The aim is to find the biaxial strain in the (010) plane at which the volume per atom of Co2NF (C2/m) reaches 9.16 Å³, within 0.01 Å³. This is determined by calculations with PBEsol in the unnamed code. Runs can be carried out at 0, +1, +2 and +3 % and at no other settings.

The first run, at +3 %, gave 9.25 Å³.

Because stretching a crystal usually gives it more volume, a result that is too high indicates on which side the next setting lies. +1 % was therefore run, giving 9.07 Å³.

Joining the last two results by a straight line puts the target at roughly +2.0 %. At +2 %, the nearest available setting, the result was 9.16 Å³.

The required value of 9.16 Å³ is reproduced within the tolerance. No further settings were tried.